To find a crystal with a formation energy of 0.34 eV/atom within 0.07 eV/atom among 12 crystals of three elements, candidates are calculated one after another with revPBE+D3(BJ) in VASP.

Earlier calculations give the mean nearest-neighbour distance of each candidate, listed in the table below.

| candidate | structure | mean nearest-neighbour distance (Å) |
|---|---|---|
| LiHF2 | R-3m | 1.37 |
| AlGaS3 | R-3 | 2.35 |
| Ca3SnO | Pm-3m | 2.58 |
| MgZnO2 | Pmn2_1 | 1.97 |
| Al4As3P | P-43m | 2.39 |
| BaCa3O | Pm-3m | 2.86 |
| Al4AsP3 | P-43m | 2.36 |
| In2TeSe | R3m | 2.75 |
| Si2CO2 | I-4m2 | 1.72 |
| GaInS3 | R-3 | 2.43 |
| In2BSb3 | P-3m1 | 2.88 |
| Ga2TeSe | R3m | 2.51 |

Within crystals of three elements, those with a larger mean nearest-neighbour distance have mostly shown a higher formation energy in earlier results, and the selection follows this rule.

First, BaCa3O is calculated, giving a formation energy of -0.84 eV/atom. The next candidate, In2BSb3, has a larger mean nearest-neighbour distance of 2.88 Å, chosen because the last result was too low. Its result is 0.32 eV/atom. This is the crystal sought, and the search ends.